The aim is to find, among 9 crystals that contain indium, a crystal whose shear modulus is 30 GPa to within 3 GPa. Each candidate is calculated in turn with PET-OMAD-S using UPET. Earlier calculations already give the formation energy for every candidate, as listed here:

```
candidate          formation energy (eV/atom)
AlGaIn4As6 (Cm)                       −0.2478
AlIn3Sb2As2 (Pm)                      −0.1514
GaInAs2N4 (P3m1)                       0.3584
Al2InSbP2 (P3m1)                      −0.2581
YSc2In2N5 (Immm)                      −1.0993
GaIn2Te2Se (P3m1)                     −0.3072
YSc2In3N6 (Imm2)                      −0.8814
Ti4AlInN2 (P-6m2)                     −1.2706
NaInSe2 (R-3m)                        −0.7999
```

Since earlier results for crystals that contain indium show that a higher formation energy mostly comes with a lower shear modulus, that relation is used to decide which candidate to try.

The first candidate is AlIn3Sb2As2, and its shear modulus comes out at 23 GPa.

The result is too low, so a crystal whose formation energy is lower comes next. That is AlGaIn4As6 (−0.2478 eV/atom), which gives 28 GPa.

Since this meets the target value 30 GPa, the search is finished.